At which pressure does the density of Li4CuAsF3 (P6/mmm) come to 3.49 g/cm³, within 0.02 g/cm³? We determine this with PBEsol in VASP. The available settings are 0, 1.5, 3 and 4.5 GPa, and no others.

The search begins at 0 GPa, where the result is 3.26 g/cm³.

The current result is too low. It is known that pressure raises the density. The search accordingly steps to 3 GPa, where the value becomes 3.49 g/cm³.

At 3 GPa we reach 3.49 g/cm³, close enough to 3.49 g/cm³, so the search stops after two runs.